For SiGe2Sn (Cm), we look for the share of Sn replaced by Pb at which the lattice parameter c comes to 11.9849 Å within 0.0100 Å. All runs use PBEsol and are done in GPAW. Runs can be done at 0, 33.3, 66.7 and 100 %, but not at any setting in between or beyond.

A first calculation at 0 % yields 11.6910 Å. The value from the first run, taken at one end of the settings, is too low. Settings on one side are all that is left to try. Next comes 66.7 %, giving 11.8525 Å. The change helped, just not enough, so we push on to 100 %. The result there is 11.9836 Å. That falls close enough to 11.9849 Å, and the search is done.